The task is to find, among 16 crystals of the Cu3Au type, one whose density is 12.28 g/cm³ within 0.50 g/cm³. The density comes from r2SCAN calculations in VASP 6.6.1, run for one candidate at a time. For each candidate the mean atomic mass is already available, as listed here.

```
candidate  mean atomic mass (u)
GdPt3                     185.6
CdPt3                     174.4
Ti3In                      64.6
VIr3                      156.9
VRh3                       89.9
Cu3Au                      96.9
GaFe3                      59.3
CuAu3                     163.6
PtRu3                     124.6
MgGa3                      58.4
CrRh3                      90.2
NbAl3                      43.5
Ni3Ru                      69.3
Nb3Si                      76.7
Au3Pd                     174.3
TaRu3                     121.0
```

Earlier results for crystals of the Cu3Au type show that those with a higher mean atomic mass mostly have a higher density. That guides the choice of the next candidate.

The first candidate is CuAu3, with a density of 16.82 g/cm³. That is too high, so the next pick has a lower mean atomic mass: PtRu3, with 124.6 u. It gives 14.81 g/cm³. Linearly, the last two results point to a mean atomic mass near 75.5 u. The next candidate is Nb3Si, whose mean atomic mass of 76.7 u is nearest, and it gives 7.50 g/cm³. A straight line through the last two results puts the target at a mean atomic mass of about 108.0 u. Of the remaining candidates, Cu3Au comes closest with 96.9 u, and it gives 12.32 g/cm³. The value is acceptably close to 12.28 g/cm³, which makes this crystal the answer.